At what biaxial strain in the (111) plane does ZnSe (zinc blende) reach a density of 5.28 g/cm³, within 0.01 g/cm³? I addressed this with a series of PBEsol calculations in VASP 6.6.1. Calculations can be carried out only at the following settings: -2, -1, 0, +1 and +2 %.

The first run, at −1 %, gave 5.42 g/cm³. Given that stretching a crystal usually lowers its density, and that the value so far was too high, the appropriate next setting was 0 %. At this setting I found 5.35 g/cm³.

From a linear estimate through the last two points, the target should lie at roughly +1.0 %. I chose +1 % as the nearest available setting, which gave 5.28 g/cm³. This lies within the tolerance around the target of 5.28 g/cm³, so I ended the search after three runs.